**Share of P replaced by Sb and the mean nearest-neighbour distance of Ga5AsP4 (Cm)**

For Ga5AsP4 (Cm), the question was at which share of P replaced by Sb its mean nearest-neighbour distance would equal 2.59 Å, within 0.01 Å. It was answered with PET-MAD-S 1.6 calculations run in UPET 0.3.1. Only 0, 12.5, 50, 87.5 and 100 % were available as settings for the runs.

The first calculation was done at 50 % and gave 2.46 Å.
Since the result was too low and a single run did not show the direction, 0 % was tried next. The value there was 2.37 Å.
The last step went the wrong way, so the next run was at 87.5 %, on the other side. It gave 2.54 Å.
This moved toward the target without reaching it, so the search continued in the same direction to 100 %, which gave 2.59 Å.
The result matched the target of 2.59 Å within the tolerance, and no further runs were made.